### Matching a target minimum direct gap among crystals of space group C2/m

The aim is to find, among 11 crystals of space group C2/m, one with a minimum direct gap of 2.12 eV, give or take 0.10 eV. Candidates are calculated one by one with PBE in VASP. For the record, r2SCAN was used to relax the crystal structures before these values were calculated. For every candidate, the mean atomic mass is known in advance, as the table shows.

```
candidate	mean atomic mass (u)
Mg4ZnO5	24.26
Ge3SnTe4	105.88
Sc4AlGaN6	30.05
ZrHfTi2O8	41.12
In2O3	55.53
ZrHfGe2O8	45.25
Li3Al2GaO6	20.04
Pb4TeSeS2	137.44
PbSbS2Br	94.60
SiGe2	57.78
Zn2Pb3Te4Se	134.17
```

Previous results for crystals of space group C2/m point to a simple pattern. Where the mean atomic mass is higher, the minimum direct gap is mostly smaller, and the search follows that.

1. For the first candidate, Mg4ZnO5, the calculated minimum direct gap is 4.01 eV.
2. Too high, so the next pick has a higher mean atomic mass. That is In2O3, at 55.53 u, and it comes out at 0.78 eV.
3. A straight line through the last two results puts the target at a mean atomic mass of about 42.56 u. Of the crystals left, ZrHfTi2O8 comes nearest, at 41.12 u, and gives 2.35 eV.
4. A linear estimate from the last two results points to a mean atomic mass of about 43.23 u. The closest remaining candidate is ZrHfGe2O8 (45.25 u), which gives 2.19 eV.

This crystal fits the target, and the search ends here.